Here we search for one setting. What uniaxial strain along z brings the shortest interatomic distance of Ge (diamond) to 2.512 Å? We accept any result within 0.002 Å. The runs use the unnamed code with PBE. We can only run the calculation at a fixed set of settings. These are -3, -2, -1.5, -1, -0.5, 0, +0.5, +1, +1.5, +2, +2.5 and +3 %.

We start at -1 %. The result is 2.487 Å. So far the value is too low. Since stretching a crystal usually moves its atoms apart, the search moves to +1.5 %. That run gives 2.507 Å. Fit a straight line to the last two points. The target falls at roughly +2.12 %. So we run at +2 %, the nearest setting. We get 2.512 Å. That is within the tolerance, so the search ends.